### Pressure as a means of setting the lattice parameter a of CdSnO2 (P4/nmm)

Using the unnamed code with rVV10, we determine the pressure at which the lattice parameter a of CdSnO2 (P4/nmm) comes to 4.0699 Å, allowing a tolerance of 0.0010 Å. Runs are limited to 0, 0.5, 1, 1.5 and 2 GPa, and no intermediate settings are available.

The first run, at 0 GPa, gives 4.0918 Å. Physically, pressure usually shortens the lattice parameters. As the value so far is too high, the next run was made with 1 GPa, which yields 4.0767 Å.

A linear estimate from the last two results places the target near 1.45 GPa. We therefore run at 1.5 GPa, the closest available setting, and obtain 4.0697 Å. With this, the target of 4.0699 Å is met within the tolerance, and the search stops here.